This section determines the pressure that gives Sb (Pm-3m) a volume per atom of 27.34 Å³, within 0.10 Å³, from r2SCAN calculations in VASP. The available settings are limited to 0, 2, 4, 6 and 8 GPa.

Our starting point is 2 GPa, with a result of 28.49 Å³. So far the result is too high. From physics, pressure lowers the volume per atom. This points to 4 GPa, and the run gives 27.73 Å³. We extend the step to 8 GPa, since the last change is in the right direction but insufficient. The result is 26.50 Å³. The last two runs define a straight line that meets the target at about 5.3 GPa. We therefore calculate at 6 GPa, the nearest option, which gives 27.08 Å³. The search ends without a match. The neighbouring settings 4 GPa and 6 GPa bracket the target of 27.34 Å³, yet both results lie outside the tolerance. 6 GPa comes closest, at 27.08 Å³, and a straight line between the two results crosses the target near 5.2 GPa.